**Matching a required band gap within a set of crystals that contain nitrogen**

The task was to find which of 12 crystals that contain nitrogen has a band gap of 3.39 eV, within 0.20 eV. The band gap was calculated for one candidate at a time with HSE06 in VASP. The crystal structures had been relaxed with r2SCAN beforehand. The table below gives the known mean atomic mass for every candidate.

| candidate | structure | mean atomic mass (u) |
|---|---|---|
| Mg2AsN3 | Cmc2_1 | 27.6 |
| CuCNO | P6_3mc | 26.4 |
| HfGeN2O | Cc | 59.0 |
| YAlIn2N4 | I-4 | 50.2 |
| MgZnW2N4 | Imm2 | 64.2 |
| AlN | zinc blende | 20.5 |
| InH3NF3 | Aem2 | 23.6 |
| Zr4CN3 | Cmmm | 52.4 |
| Ga2InN3 | Imm2 | 49.4 |
| Al3As2N | Cmc2_1 | 40.8 |
| Hf3BN2 | Immm | 95.7 |
| Al2GaIn2N5 | R3m | 42.3 |

Among crystals that contain nitrogen, earlier data showed mean atomic mass and band gap mostly moving in opposite directions: a higher mean atomic mass usually meant a smaller band gap. Candidates were picked accordingly.

A first calculation for Al2GaIn2N5 returned 1.84 eV.

To bring the value up, a lower mean atomic mass was needed. CuCNO, at 26.4 u, was calculated and returned 3.29 eV.

CuCNO gave 3.29 eV and met the target. The search was closed after two runs.